Finding the thickness of a film with (11-20) faces that gives LiCuBrCl (P3m1) a chosen band gap

Using r2SCAN+D3(BJ) in the unnamed code, we vary the thickness of a film with (11-20) faces for LiCuBrCl (P3m1) until its band gap comes to 2.80 eV, within 0.03 eV. Structure relaxation had been done separately, with PBEsol. The set of possible settings is limited to 3.9, 7.8, 11.6 and 15.5 Å.

Our first run is at 15.5 Å. It yields 2.25 eV. Since the first run already used a setting at the edge of the range and gave too low a value, only one direction is left. The run with 7.8 Å gives 2.82 eV. This is within the tolerance, so the search ends here.